# Adjusting the shear strain between [1-100] and [11-20] to set the mean nearest-neighbour distance of SnS2 (P6_3mc)

We sought the shear strain between [1-100] and [11-20] at which the mean nearest-neighbour distance of SnS2 (P6_3mc) reaches 2.5637 Å, within 0.0008 Å, using r2SCAN+D3(BJ) calculations in the unnamed code. Runs can be carried out only at 0, +0.75, +1.5 and +2.25 %, with no intermediate settings.

The search starts at +1.5 % with a result of 2.5587 Å. As the value falls short of the target and one run alone gives no indication of direction, we tried 0 % next and obtained 2.5689 Å. A straight line through the last two runs reaches the target at about +0.76 %. The nearest available setting is +0.75 %, which gives 2.5638 Å. The value is within the tolerance, which ends the search.